Runs with PBE+D3(BJ) in VASP determine at which pressure the lattice parameter a of B2PN (P3m1) equals 2.672 Å, within 0.002 Å. We can run calculations only at 0, 2, 4 and 6 GPa.

The search begins at 2 GPa, with a result of 2.677 Å.

The current result is too high, and pressure usually shortens the lattice parameters. The next run therefore uses 6 GPa and yields 2.663 Å.

A linear estimate from the last two runs puts the target near 3.4 GPa. We run at 4 GPa, the closest available setting, and obtain 2.669 Å.

The target of 2.672 Å lies between the results for 2 GPa and 4 GPa, which are neighbouring settings, but neither result falls within the tolerance. The closest is 4 GPa, with 2.669 Å. A straight line between the two results reaches the target at about 3.2 GPa.